# The thickness of a film with (001) faces that brings RhRu (C2/m) to a chosen density of states near the Fermi level

The density of states near the Fermi level of RhRu (C2/m) should come to 1.217 states/eV per atom, within 0.009 states/eV per atom. The question is which thickness of a film with (001) faces achieves this, and r2SCAN calculations in VASP settle it. The calculations could be run only at 4.1, 8.2, 12.3 and 16.5 Å.

At 8.2 Å, the first calculation yields 1.339 states/eV per atom. That is too high. A single run does not show which way to go, so a second run follows at 12.3 Å. It gives 1.310 states/eV per atom. The last step went the right way, but not far enough. The next run goes further, to 16.5 Å, and gives 1.217 states/eV per atom. That is within the tolerance, so the search ends here.

The table below lists every run described above, in the order in which it was made.

```
thickness (Å),DOS within 0.2 eV of the Fermi level (states/eV per atom)
8.2,1.339
12.3,1.310
16.5,1.217
```